This section identifies which of 8 crystals of space group R-3m reaches a density of 8.506 g/cm³ to within 0.200 g/cm³. Each candidate is calculated in turn with PBE in VASP. The mean atomic mass of each candidate is already known and is listed below.

\begin{tabular}{lr}
\hline
candidate & mean atomic mass (u) \\
\hline
MgSiN2 & 20 \\
Hg2TeSe & 152 \\
SrZnS2 & 54 \\
CuIr & 128 \\
GeSn3Bi4O14 & 68 \\
Mg2AlIn3S8 & 48 \\
TiAlC2 & 25 \\
ZrAl & 59 \\
\hline
\end{tabular}

Earlier results for crystals of space group R-3m show that those with a higher mean atomic mass mostly have a higher density. This guides the choice of candidates.

1. The calculation begins with ZrAl and yields 4.850 g/cm³.
2. Being below the target, the result calls for a higher mean atomic mass. The next candidate, CuIr at 128 u, gives 15.750 g/cm³.
3. A straight line through the two most recent results meets the target at a mean atomic mass near 82 u. The nearest remaining candidate, GeSn3Bi4O14 with 68 u, gives 8.219 g/cm³.

No untried candidate has a mean atomic mass in the interval from 68 u to 128 u, which is where the results and the search rule locate the wanted crystal. The search therefore stops here. The nearest result was that of GeSn3Bi4O14, 8.219 g/cm³.